**Crystals of space group P2_13: search by volume per atom**

This page follows a search among 12 crystals of space group P2_13 for a volume per atom of 16.41 Å³, within 0.50 Å³. Each candidate gets its own PET-OMat-S calculation in UPET 0.3.1. Below, each candidate comes with its known mean atomic mass.

| candidate | mean atomic mass (u) |
|---|---|
| AlRu | 64.0 |
| PtSi | 111.6 |
| IrSi | 110.2 |
| PdSbS | 86.7 |
| AlPt | 111.0 |
| BaPtSi | 120.2 |
| RhSn | 110.8 |
| CuGe | 68.1 |
| AuSnSb | 145.8 |
| NiSbS | 70.8 |
| AlPd | 66.7 |
| AlNi | 42.8 |

Among crystals of space group P2_13, a higher mean atomic mass mostly goes with a larger volume per atom, according to earlier results. This guides which candidate we try.

For NiSbS, the first candidate, we get 17.53 Å³. This is too high, so we move to a crystal with a lower mean atomic mass: AlRu, with 64.0 u. It gives 14.08 Å³. From the last two points, a straight line gave about 68.6 u for the mean atomic mass at the target. CuGe, with 68.1 u, was nearest among those left and gave 15.23 Å³. The search ends here without a match. The results so far and the search rule place the wanted crystal at a mean atomic mass between 68.1 u and 70.8 u, but none of the untried candidates falls in that range. The closest result is that of NiSbS, at 17.53 Å³.